Screening of crystals of space group Immm that contain selenium for a given lattice parameter b

This section searches 11 crystals of space group Immm that contain selenium for a lattice parameter b of 5.42 Å ± 0.02 Å. Calculations use LDA in SIESTA, one candidate at a time. Each candidate is listed with its known mean atomic mass.

```
candidate   mean atomic mass (u)
Zn2SnSe3                   81.06
BiSbSe3                   113.53
Zn2BeSe3                   62.78
Zn2HgSe3                   94.71
ZnHg2TeSe2                125.35
Mg2ZnTeSe2                 66.59
ZnPb2TeSe2                127.55
ZnCd2TeSe2                 95.96
SnPb2Se3                  128.34
Zn2PbSe3                   95.81
Mg5Se4S                    46.95
```

In earlier results for crystals of space group Immm that contain selenium, mean atomic mass and lattice parameter b mostly rise together: a higher mean atomic mass means a larger lattice parameter b. This informs which candidate is tried. Mg5Se4S is calculated first. Result: 5.38 Å. Since the value is below the target, Zn2BeSe3 is chosen for its higher mean atomic mass (62.78 u). Result: 5.17 Å. The result for Zn2BeSe3 moved away from the target, contrary to the rule of thumb. Mean atomic mass is therefore not the only factor. Since the value is below the target, Zn2HgSe3 is chosen for its higher mean atomic mass (94.71 u). Result: 5.41 Å. This crystal fits the search, which ends after three runs.